**Finding a target band gap among crystals that contain gallium**

We look for a band gap of 3.3 eV, within 0.2 eV, among 13 crystals that contain gallium. Each candidate is calculated in turn with HSE06 in VASP.

The volume per atom of each candidate is known from earlier calculations:

```
candidate   structure  volume per atom (Å³)
ScGaO3            R3c                10.649
Ga2Cu2TeS3         C2                20.884
AlGaAg2Se4        I-4                24.924
GaAl3N4          P3m1                10.631
Li2Ga2TeO3         C2                17.258
GaSiO3          P-31m                11.447
Al2GaSb3         Imm2                29.244
GaN          wurtzite                11.375
AlGaCu2Te4         Pc                27.636
Ga2GeSe         I-42d                24.012
Al3GaRu2           C2                13.678
AlGa3O6            R3                 9.359
Al4GaSb3P2       Imm2                25.426
```

The choice is guided by a trend seen earlier for crystals that contain gallium. Those with a larger volume per atom mostly show a smaller band gap.

First calculated: Al2GaSb3, giving 1.4 eV. Since the value lies below the target, we take Ga2Cu2TeS3, whose volume per atom is smaller at 20.884 Å³. Its result is 1.8 eV. The value falls short, so the next choice is Li2Ga2TeO3, with a smaller volume per atom of 17.258 Å³. It comes out at 3.0 eV. Too low, so a smaller volume per atom is wanted next. Al3GaRu2, with 13.678 Å³, gives 0.6 eV. For Al3GaRu2 the value went the wrong way. This shows that volume per atom is only a rough guide, and the search continues. Since the value lies below the target, we take AlGa3O6, whose volume per atom is smaller at 9.359 Å³. Its result is 5.3 eV. The linear estimate from the last two results is a volume per atom of about 11.197 Å³. The closest remaining candidate is GaN (11.375 Å³). It gives 3.2 eV. Since this lies within the tolerance, the search ends with this crystal.